The search covers 12 crystals that contain manganese and seeks an elastic constant C33 of 120 GPa, within 8 GPa, using MACE-MPA-0 in MACE 0.3.16 for one candidate after another. The following table gives the volume per atom of each candidate from earlier calculations.

| candidate | structure | volume per atom (Å³) |
|---|---|---|
| Mn5CdS | P4/mmm | 13.89 |
| MnFeCo9Pt | P3m1 | 11.66 |
| Mn6SiGeC2 | P4/mmm | 11.09 |
| MnCu3Sb2 | P4mm | 17.00 |
| Mn6PtRuN2 | P4/mmm | 11.20 |
| Mn3Co3AsP2 | P-62m | 11.95 |
| MnFe2Co | R-3m | 11.16 |
| Y2MnCrO6 | P-6m2 | 12.97 |
| MnCo4Ni3 | P-4m2 | 11.19 |
| Mn2CdSiO6 | P-3m1 | 11.27 |
| Ba2MnSiS6 | P-3m1 | 22.60 |
| MnMoB2 | I4_1md | 9.39 |

The search relies on a trend from earlier results for crystals that contain manganese: where the volume per atom is larger, the elastic constant C33 is mostly lower.

Starting with MnCo4Ni3, the search obtains 273 GPa.

Since the value lies above the target, the search picks MnCu3Sb2, whose volume per atom of 17.00 Å³ is larger. It gives 116 GPa.

The search ends here, after two runs, with this crystal as the answer.